Question: at which biaxial strain in the (001) plane does the density of GaFe2As (P2_1) reach 9.095 g/cm³, within 0.020 g/cm³? Calculations with LDA in VASP 6.6.1 answer it. Runs are possible only at -2, -1, 0, +1 and +2 %.

The first run, at 0 %, gives 9.008 g/cm³. The value so far is too low. Since stretching a crystal usually lowers its density, the next run uses -2 %. It gives 9.185 g/cm³. A straight line through the last two results puts the target at roughly -1.0 %. At -1 %, the nearest setting available, the value is 9.098 g/cm³. That is within the tolerance. The search ends after three runs.